At which biaxial strain in the (0001) plane does the mean nearest-neighbour distance of Ga6AsN5 (P31m) come to 2.016 Å, within 0.001 Å? Calculations with PBE in VASP are used to answer this. Only the settings -0.8, 0, +0.8 and +1.6 % were available for the runs.

The first run, at +1.6 %, gives 2.029 Å.

The value so far is too high. Since stretching a crystal usually moves its atoms apart, the next setting is 0 %, which gives 2.016 Å. With this value inside the tolerance, the search stops after two runs.